# Identifying a crystal with a target electron affinity among films that contain sulfur

Which of 12 films that contain sulfur has an electron affinity of 1.455 eV, within 0.100 eV? We calculated the electron affinity with r2SCAN in the unnamed plane-wave code, one candidate at a time.

The following table gives the band gap of the candidates, taken from earlier calculations.

| candidate | crystal structure | film | band gap (eV) |
|---|---|---|---|
| Sr2ZnCu2S2O2(100) | I4/mmm | 4.0 Å | 0.376 |
| SrSO3(010) | P2_1/m | 15.7 Å | 4.520 |
| PbSbS2Br(100) | C2/m | 20.5 Å | 0.912 |
| ZnHg2TeS2(100) | Imm2 | 8.6 Å | 1.477 |
| CuAsS(100) | Pnma | 11.3 Å | 0.309 |
| Ba2SrS3(010) | Immm | 9.3 Å | 2.671 |
| In2CS(11-20) | R3m | 5.8 Å | 0.587 |
| CaSO4(100) | Cmcm | 7.0 Å | 6.469 |
| Mg2Zn4Te3S3(010) | Cm | 12.4 Å | 2.275 |
| CaCu2S2(11-20) | P-3m1 | 7.7 Å | 1.574 |
| Pb2SeS(110) | P4mm | 12.3 Å | 1.591 |
| BaSrZn2S2O2(010) | Amm2 | 7.7 Å | 2.456 |

Earlier results for films that contain sulfur show that those with a larger band gap mostly have a smaller electron affinity. This trend was used to guide the choice among the candidates.

The calculation for ZnHg2TeS2(100), taken first, gives 4.274 eV.

With the value above the target, the search moved to CaSO4(100), a crystal with a larger band gap (6.469 eV), which gives 1.336 eV.

The value lies below the target. The next candidate, SrSO3(010), has a smaller band gap of 4.520 eV and gives 1.466 eV.

This crystal thus satisfies the target of 1.455 eV within the tolerance and is the one sought.